The electron affinity of single layers: a search for a target value

The question is this. Which of 12 single layers has an electron affinity of 5.74 eV, within 0.10 eV? The electron affinity is calculated for one candidate at a time, with RPBE in VASP. The geometries were not relaxed with the same method. They had been relaxed with PBEsol in advance.

The table below gives the band gap of each candidate, taken from earlier calculations.

<table>
<tr><th>candidate</th><th>band gap (eV)</th></tr>
<tr><td>ZrSe2</td><td>0.42</td></tr>
<tr><td>BiSbTe3</td><td>0.89</td></tr>
<tr><td>YBiCl2O2</td><td>3.92</td></tr>
<tr><td>ScSbTe3</td><td>0.40</td></tr>
<tr><td>GaBiS3</td><td>1.45</td></tr>
<tr><td>AlFeP2S6</td><td>0.31</td></tr>
<tr><td>YClO</td><td>5.23</td></tr>
<tr><td>NiRuCl6</td><td>0.43</td></tr>
<tr><td>TiRuCl6</td><td>0.89</td></tr>
<tr><td>In2SbBr</td><td>1.12</td></tr>
<tr><td>BiClO</td><td>2.87</td></tr>
<tr><td>VS2</td><td>0.00</td></tr>
</table>

Earlier results for single layers show a pattern. Those with a larger band gap mostly have a smaller electron affinity. This guides the choice of candidates.

The search starts with YClO, which gives 1.94 eV.

This is too low. The next candidate should have a smaller band gap. We take VS2, with a band gap of 0.00 eV. It gives 5.77 eV.

With this result the target is met. The search ends here.